The question here is at which biaxial strain in the (100) plane the strain normal to the plane of Al2In4SbAs5 (Cm) comes within 0.100 % of 1.375 %. I answered it with r2SCAN calculations in VASP. The answer has to come from runs at -2, -1, +1 and +2 %, as I cannot run at any other setting.

A first calculation at +1 % gives -0.624 %. The current value is too low. From physics, a crystal that is stretched in a plane usually gets thinner across it. The next setting is therefore -1 %, and there the value is 0.665 %. The linear estimate from the last two runs is about -2.1 %. I used -2 %, the nearest setting available, and it gives 1.393 %. That result lies close enough to the target of 1.375 %, and the search stops after three runs.